Among 13 crystals of space group Cm, a crystal is sought whose volume per atom is 31.50 Å³, to within 0.90 Å³. For this purpose the volume per atom is calculated candidate by candidate with PBEsol using GPAW 26.7.0. The candidates are listed below together with their mean atomic mass, which is already known.

```json
[
  {"candidate": "Rb2IBrO6", "mean atomic mass (u)": 47.37},
  {"candidate": "AlGaIn2SbAs3", "mean atomic mass (u)": 84.11},
  {"candidate": "AlGa2SbAs2", "mean atomic mass (u)": 73.01},
  {"candidate": "TiTa2NbC4", "mean atomic mass (u)": 68.84},
  {"candidate": "Pb4TeS3", "mean atomic mass (u)": 131.57},
  {"candidate": "AlInB3N5", "mean atomic mass (u)": 24.43},
  {"candidate": "ZnCd3Se2S2", "mean atomic mass (u)": 78.08},
  {"candidate": "Zn2BeHg3Se6", "mean atomic mass (u)": 101.28},
  {"candidate": "CsAuBr2Cl", "mean atomic mass (u)": 105.03},
  {"candidate": "WSiC2", "mean atomic mass (u)": 58.99},
  {"candidate": "Al5InAs6", "mean atomic mass (u)": 58.27},
  {"candidate": "ZnCd3Te4", "mean atomic mass (u)": 114.13},
  {"candidate": "MgZn3Cd2O6", "mean atomic mass (u)": 45.10}
]
```

For crystals of space group Cm, a higher mean atomic mass has mostly been found to go with a larger volume per atom in earlier results, and the choice of the next candidate is guided accordingly. The first candidate is AlGa2SbAs2, for which a volume per atom of 24.79 Å³ is obtained. This result is too low, so a crystal with a higher mean atomic mass is taken next: Zn2BeHg3Se6, with a mean atomic mass of 101.28 u. It gives 24.56 Å³. The result for Zn2BeHg3Se6 moved away from the target, contrary to the rule of thumb, so the mean atomic mass evidently does not account for everything. The search is continued. A crystal with a higher mean atomic mass is needed because the last value is too low. The choice falls on Pb4TeS3 (mean atomic mass 131.57 u), which gives 33.34 Å³. A straight line through the last two results places the target at a mean atomic mass of about 125.22 u. Of the candidates left, ZnCd3Te4 comes nearest, with 114.13 u, and it gives 32.28 Å³. This crystal is therefore the one that was sought, and the search ends.